Here we search for the pressure that brings the mean nearest-neighbour distance of TiSi2GeO8 (P-1) to 1.786 Å within 0.001 Å, using r2SCAN in VASP. Only 0, 4, 8, 12 and 16 GPa can be chosen as settings for a run.

Our first calculation is at 0 GPa. It gives 1.792 Å. The value so far is too high. Since pressure usually brings the atoms closer together, the next run uses 8 GPa, which gives 1.781 Å. The linear estimate from the two latest results is about 4.4 GPa. The closest setting to that is 4 GPa, which gives 1.786 Å. This is close enough to 1.786 Å, so the search is complete after three runs.